Locating the pressure at which TiAl (P4/mmm) reaches a set lattice parameter c

For TiAl (P4/mmm), we look for the pressure at which the lattice parameter c equals 3.9977 Å to within 0.0040 Å. Each run uses PBEsol in Quantum ESPRESSO. Runs are possible only at 0, 2, 4, 6 and 8 GPa, so the answer is limited to these settings.

The first run, at 6 GPa, gives 3.9763 Å. Setting 2 GPa is tried next and gives 4.0155 Å. The choice follows from the last result being too low, since pressure usually shortens the lattice parameters. The straight line through the last two results meets the target at roughly 3.8 GPa. Running at the nearest setting, 4 GPa, gives 3.9955 Å. This is within the tolerance, so the search stops here.